Which of 14 crystals of space group P-3m1 that contain selenium has a density of states near the Fermi level of 0.7 states/eV per atom, within 0.1 states/eV per atom? The density of states near the Fermi level is calculated for one candidate at a time with PBEsol in VASP. The mean nearest-neighbour distance of each candidate is known from earlier calculations and is listed below.

```
candidate   mean nearest-neighbour distance (Å)
Ge2SnTe2Se                                 2.91
CrNiSe2                                    2.49
Hg3Te2Se                                   2.93
CoNiSe2                                    2.43
MgHfIn2Se4                                 2.65
Hg3SeS2                                    2.75
Ba2HfTiSe6                                 2.76
GaIn2Se3                                   2.84
Pr2SeO2                                    2.47
CaMn2Se3                                   2.72
Cd3TeSe2                                   2.85
Mn3Te2Se                                   2.69
MgHfCu2Se4                                 2.33
PdPtSe2                                    2.62
```

For crystals of space group P-3m1 that contain selenium, previous results indicate that the density of states near the Fermi level is mostly lower where the mean nearest-neighbour distance is larger. The choice of candidates is guided accordingly.

1. The first candidate is MgHfIn2Se4, with a density of states near the Fermi level of 0.5 states/eV per atom.
2. Being too low, the last result points to a smaller mean nearest-neighbour distance. PdPtSe2, with 2.62 Å, is calculated next and gives 0.5 states/eV per atom.
3. The result is too low, so a crystal with a smaller mean nearest-neighbour distance is taken next: CrNiSe2, with a mean nearest-neighbour distance of 2.49 Å. It gives 0.6 states/eV per atom.

This is the crystal that was sought, and the search ends here.